Co2Ni2Pt (R3m): biaxial strain in the (0001) plane required for a target density of states near the Fermi level

At what biaxial strain in the (0001) plane does the density of states near the Fermi level of Co2Ni2Pt (R3m) come to 1.143 states/eV per atom, within 0.007 states/eV per atom? This is settled by calculations with PBEsol in VASP. Calculations are available only at -1.2, 0, +1.2 and +2.4 %.

The initial run at 0 % yields 1.194 states/eV per atom. With the value too high and only one run so far, a second run at +1.2 % is needed. It yields 1.242 states/eV per atom. A straight line through the last two runs reaches the target at about -1.3 %. The nearest available setting, -1.2 %, gives 1.147 states/eV per atom. The result meets the target of 1.143 states/eV per atom within the tolerance, so the search stops here.